Our goal is a minimum direct gap of 5.03 eV for Mg3ZnO4 (P4/mmm), within 0.01 eV, and the setting we can change is the strain along [001] under uniaxial stress. We find it by running HSE06@PBE calculations in GPAW. The atomic positions and cell shapes come from an earlier relaxation with PBE. Before we look for an answer, keep in mind that calculations can only be run at a fixed set of settings, namely -3.6, -2.4, -1.2 and 0 %.

The first run, at 0 %, gives 4.96 eV. A value that is too low at an extreme setting narrows the search a good deal: only the settings on one side are left. Following this, we move on to −2.4 %. The calculation gives 5.09 eV. If we draw a straight line through the last two results, it meets the target at roughly −1.3 %. We take the closest available setting, −1.2 %, and get 5.03 eV. Because this is within the tolerance, the search is finished after three runs.